The target for CaSnB2O6 (R-3) is a lattice parameter c of 14.906 Å, within 0.060 Å. The setting to find is the pressure, and PET-OMAD-S calculations in UPET are used for it. The choice is limited to 0, 4, 8, 12 and 16 GPa. Settings in between can't be run.

Run one is at 0 GPa and yields 16.037 Å.

We are too high at the moment. Since pressure usually shortens the lattice parameters, 4 GPa is the sensible next step. It comes out at 15.718 Å.

Going by a straight line through the last two results, the target should be near 14.2 GPa. At 16 GPa, the nearest setting, we get 14.906 Å.

That matches 14.906 Å within the tolerance, so no more runs are needed.